Among 13 films that contain selenium, one with a work function of 4.061 eV, within 0.050 eV, was to be found. Candidates were calculated one at a time with PBE in VASP. Earlier calculations have already provided the mean nearest-neighbour distance of every candidate. These values are listed here:

```json
[
  {"candidate": "Fe2TeSe(11-20)", "crystal structure": "P-6m2", "film": "8.0 Å", "mean nearest-neighbour distance (Å)": 2.485},
  {"candidate": "Ti3SeO5(110)", "crystal structure": "–", "film": "10 Å, Se at the surface", "mean nearest-neighbour distance (Å)": 1.998},
  {"candidate": "Ni2SeS(11-20)", "crystal structure": "P-6m2", "film": "3.6 Å", "mean nearest-neighbour distance (Å)": 2.253},
  {"candidate": "TaPbSe2(11-20)", "crystal structure": "P-6m2", "film": "3.5 Å", "mean nearest-neighbour distance (Å)": 2.677},
  {"candidate": "MnCrSe2(10-10)", "crystal structure": "P-3m1", "film": "13.2 Å", "mean nearest-neighbour distance (Å)": 2.611},
  {"candidate": "FeSe(10-10)", "crystal structure": "wurtzite", "film": "10.1 Å", "mean nearest-neighbour distance (Å)": 2.347},
  {"candidate": "MnCuSe2(11-20)", "crystal structure": "R-3m", "film": "3.7 Å", "mean nearest-neighbour distance (Å)": 2.326},
  {"candidate": "Nb2Se3(010)", "crystal structure": "P2_1/m", "film": "6.9 Å", "mean nearest-neighbour distance (Å)": 2.498},
  {"candidate": "Sb4Te3Se3(110)", "crystal structure": "C2/m", "film": "10.5 Å", "mean nearest-neighbour distance (Å)": 2.779},
  {"candidate": "LaSe(001)", "crystal structure": "rock salt", "film": "12.2 Å", "mean nearest-neighbour distance (Å)": 2.997},
  {"candidate": "CuBiSeO(100)", "crystal structure": "P4/nmm", "film": "5.9 Å", "mean nearest-neighbour distance (Å)": 2.317},
  {"candidate": "KAg3Se2(100)", "crystal structure": "C2/m", "film": "15.1 Å", "mean nearest-neighbour distance (Å)": 2.796},
  {"candidate": "RuTeSe(100)", "crystal structure": "Pmn2_1", "film": "3.9 Å", "mean nearest-neighbour distance (Å)": 2.403}
]
```

The candidates were chosen with the help of earlier results for films that contain selenium, in which a larger mean nearest-neighbour distance mostly goes together with a smaller work function.

The first calculation was done for MnCuSe2(11-20) and gave a work function of 5.264 eV. The result exceeded the target, and Sb4Te3Se3(110), whose mean nearest-neighbour distance was 2.779 Å, was chosen for its larger mean nearest-neighbour distance. It gave 5.062 eV. To bring the result down, LaSe(001) was taken next, as its mean nearest-neighbour distance of 2.997 Å is larger. It gave 2.456 eV. A straight line through the last two results puts the target at a mean nearest-neighbour distance of about 2.863 Å. Of the candidates left, KAg3Se2(100) comes nearest (2.796 Å), and it gave 4.072 eV. With this value the target of 4.061 eV is reached within the tolerance, and this crystal was taken as the answer after four runs.